### Worked solution: matching the minimum direct gap of AlBN2 (P-6m2) by choice of pressure

Question: for which pressure is the minimum direct gap of AlBN2 (P-6m2) equal to 2.06 eV, within 0.02 eV? I settle it with calculations at the PBE level in GPAW 26.7.0. Before these calculations, I relaxed the crystal structures with PBE+D3(BJ). Only the following settings can be computed: 0, 2, 4 and 8 GPa.

I start at 0 GPa, which gives 2.35 eV. Starting from the extreme setting gave a value that is too high, so I move inward to 2 GPa. The result is 2.18 eV. A straight line through the last two runs reaches the target at about 3.4 GPa. The nearest available setting is 4 GPa, which gives 2.05 eV. This satisfies the tolerance, so no further run is needed.